The task was to set the pressure so that BaCaTiNbO6 (P4mm) had a volume per atom of 12.05 Å³, within 0.05 Å³. Calculations with PBE in Quantum ESPRESSO answered it. The answer had to come from runs at 0, 5, 10 and 15 GPa. Those were the only settings allowed.

First we tried 0 GPa. That gave 13.02 Å³. Pressure lowers the volume per atom. The value so far was too high, so this fixed the side to search. We ran 5 GPa and obtained 12.65 Å³.

From the last two runs, a straight line gave about 13.1 GPa. We took 15 GPa, the closest available. It gave 12.06 Å³. This was within the tolerance. The search stopped.